The aim of this part of the work was to locate the pressure for which the lattice parameter c of GaSb (I-4m2) equals 3.065 Å within a tolerance of 0.001 Å. The calculations were carried out with PBEsol in Quantum ESPRESSO. Since runs are possible only at 0, 0.5, 1 and 1.5 GPa, the answer is restricted to these values.

We began at 0 GPa, where the calculation yields 3.083 Å. It is known that pressure usually shortens the lattice parameters. As the current result was too high, this pointed to 1 GPa as the next setting, and the run there gave 3.065 Å. The result is thus within the tolerance, and the search concluded after two runs in total.